# A worked search: formation energy across crystals that contain lanthanum

Which of 11 crystals that contain lanthanum has a formation energy of −0.95 eV/atom, to within 0.10 eV/atom? We calculate the formation energy for one candidate at a time, using r2SCAN in VASP.

Here is the mean nearest-neighbour distance of each candidate, as found in earlier calculations.

```
candidate    structure  mean nearest-neighbour distance (Å)
LaO2            I4/mmm                                 2.14
La2Pt2SiGe        Pmm2                                 2.71
La4BiSbO4       P4/mmm                                 2.63
LaZnPO            R-3m                                 2.42
NaLaRu2O6         Imm2                                 2.06
LaY2AlO6            R3                                 2.06
LaAu              Cmcm                                 3.16
La2TaNbO8           P2                                 2.00
LaSe         rock salt                                 3.05
LaIn3       Cu3Au type                                 3.37
LaScTaNbO8         I-4                                 1.96
```

A helpful pattern from earlier results on crystals that contain lanthanum is that a larger mean nearest-neighbour distance usually comes with a higher formation energy. We follow it when choosing.

We begin with La4BiSbO4, which gives a formation energy of −2.99 eV/atom. That is too low, so we pick a crystal with a larger mean nearest-neighbour distance: LaIn3, whose mean nearest-neighbour distance is 3.37 Å. It gives −0.60 eV/atom. If we draw a straight line through the last two results, the target falls at a mean nearest-neighbour distance of roughly 3.26 Å. The closest remaining candidate is LaAu (3.16 Å), which gives −0.92 eV/atom. This is close enough, so this crystal is our answer after three runs.